To find the biaxial strain in the (111) plane at which SiC (zinc blende) has a density of 3.26 g/cm³, within 0.01 g/cm³, a series of MEAM calculations was run in LAMMPS 22 Jul 2025. Only the settings -1, 0, +1 and +2 % were available for the runs.

At 0 %, the first calculation gives a value of 3.21 g/cm³. At this point the result is too low. It is known that stretching a crystal usually lowers its density. This points the search toward -1 %, where the value is 3.26 g/cm³. Since this falls within the tolerance, the search is finished.